One candidate at a time, the Fermi velocity of 10 crystals of space group P4/mmm that contain nitrogen is calculated with MS2 in VASP until one lies within 0.2 ×10⁵ m/s of 7.5 ×10⁵ m/s.

Earlier calculations give the mean nearest-neighbour distance of each candidate, as listed below.

| candidate | mean nearest-neighbour distance (Å) |
|---|---|
| HfVCN | 2.1465 |
| ZrNbCN | 2.2519 |
| HfMoCN | 2.1816 |
| ZrHfCN | 2.2941 |
| Hf2SN | 2.4138 |
| ZrTiN2 | 2.2129 |
| ZrCrN2 | 2.1874 |
| ZrHfN2 | 2.2660 |
| ZrMoN2 | 2.2193 |
| Zr2SN | 2.4573 |

Among crystals of space group P4/mmm that contain nitrogen, a larger mean nearest-neighbour distance has mostly gone with a higher Fermi velocity in earlier results. The choice of candidates follows this trend. For Zr2SN, the first candidate, the Fermi velocity comes out as 8.0 ×10⁵ m/s. The value lies above the target, so the search turns to a smaller mean nearest-neighbour distance and takes Hf2SN, at 2.4138 Å. This gives 8.5 ×10⁵ m/s. With Hf2SN, the result moves away from the target, so the mean nearest-neighbour distance cannot be all that matters. The search proceeds. Since the result is above the target, the next candidate has a smaller mean nearest-neighbour distance. The choice is ZrHfN2 (2.2660 Å), which gives 10.5 ×10⁵ m/s. Moving away from the target, the result for ZrHfN2 goes against the rule of thumb, and the mean nearest-neighbour distance is evidently not all that counts. The search goes on. With the result too high, HfVCN is chosen for its smaller mean nearest-neighbour distance of 2.1465 Å. It yields 4.5 ×10⁵ m/s. From a linear estimate through the last two results, the target lies near a mean nearest-neighbour distance of 2.2062 Å. The closest remaining candidate is ZrTiN2, at 2.2129 Å, which gives 7.5 ×10⁵ m/s. Thus the crystal being looked for is found after five runs.